Using PET-OMat-S in UPET, the volume per atom was computed candidate by candidate to find, among 11 crystals of space group Pm, one at 10.23 Å³ within 0.30 Å³. The mean atomic mass, already known for every candidate, is listed in the following table.

```
candidate    mean atomic mass (u)
Hf3Si2GeN8                     55
Ge12SnC3                       64
Zr3HfSi4                       71
AlIn7Sb2N6                     72
ScAlN2                         25
Si5GeP2N6                      26
Ti4PdPt3Si8                    69
Ga3In4BN8                      49
Ni6Pd2Si7Ge                    52
TaNi3Si3Ge                     64
CoNi3Si2Ge2                    55
```

Earlier results for crystals of space group Pm showed that those with a higher mean atomic mass mostly had a larger volume per atom. This trend guided the choice of candidates. The calculation for Hf3Si2GeN8, the first candidate, yielded 14.00 Å³. As the result was too high, Si5GeP2N6 followed, with a lower mean atomic mass of 26 u. It gave 13.50 Å³. The result exceeded the target, so a candidate with a lower mean atomic mass was calculated next. For ScAlN2, with 25 u, the result was 10.03 Å³. This crystal was accordingly the one sought, and no further candidates were examined after three runs.